The Fermi velocity of CeN (rock salt) and the biaxial strain in the (111) plane needed to hit the target

The question was what biaxial strain in the (111) plane brings the Fermi velocity of CeN (rock salt) to 2.274 ×10⁵ m/s, give or take 0.009 ×10⁵ m/s. I searched for the answer with r2SCAN in VASP 6.6.1. Any run I do has to be at one of -1, -0.5, 0, +0.5 and +1 %, as no other settings are possible.

My first run, at 0 %, gave 2.323 ×10⁵ m/s. The value was above the target. Since a single run doesn't show the direction, I made a second one at -1 %, which gave 2.409 ×10⁵ m/s. A linear estimate from the two latest runs gives about +0.57 %. The nearest available setting is +0.5 %, and there the result was 2.278 ×10⁵ m/s. That falls within the tolerance, so I did not need further runs. It took three runs in all.